The task was to find which of 16 crystals of four elements had a density of 6.591 g/cm³, within 0.200 g/cm³. The density was calculated with PBE in the unnamed plane-wave code for one candidate at a time.

The known mean atomic mass of the candidates is listed in the next table.

| candidate | mean atomic mass (u) |
|---|---|
| RbPH2O4 (P2_1/m) | 22.8 |
| NaLiNb2O6 (R3) | 31.2 |
| SrCaRuO4 (I4mm) | 41.8 |
| ZrHfSi2O8 (I-4) | 37.8 |
| Sc3AlGaN5 (R3m) | 30.2 |
| InAgHg2Se4 (Cm) | 117.5 |
| Mg3CdGe4O8 (Pm) | 37.7 |
| HgPbTeSe (R3m) | 153.6 |
| SrAl2GaSi (P-3m1) | 47.9 |
| CaCuGeSe3 (P-6) | 68.9 |
| Al2Tl2CoAu (R-3m) | 119.8 |
| Sr4LiGaAs4 (Cm) | 72.7 |
| La2Si3N4O3 (P-42_1m) | 38.8 |
| CdHg5Se5S (Pm) | 128.5 |
| Ti3Co2NiGe3 (Amm2) | 59.8 |
| Mg4Cu4AsP3 (P-43m) | 43.3 |

The choice was guided by earlier results for crystals of four elements, in which a higher mean atomic mass was mostly found together with a higher density. For the first candidate, Sc3AlGaN5, the density was 4.756 g/cm³. To bring the value up, a candidate with a higher mean atomic mass was needed. The choice was Sr4LiGaAs4, at 72.7 u, and its result was 4.276 g/cm³. Against the rule of thumb, Sr4LiGaAs4 took the result further from the target. The mean atomic mass was clearly not the only thing that counted, and the search went on. To bring the value up, a candidate with a higher mean atomic mass was needed. The choice was CdHg5Se5S, at 128.5 u, and its result was 7.148 g/cm³. The last two results, joined by a straight line, pointed to a mean atomic mass of about 117.7 u. The next candidate was therefore InAgHg2Se4, with 117.5 u, and it gave 6.527 g/cm³. This identified the crystal that had been sought, so no more candidates were checked.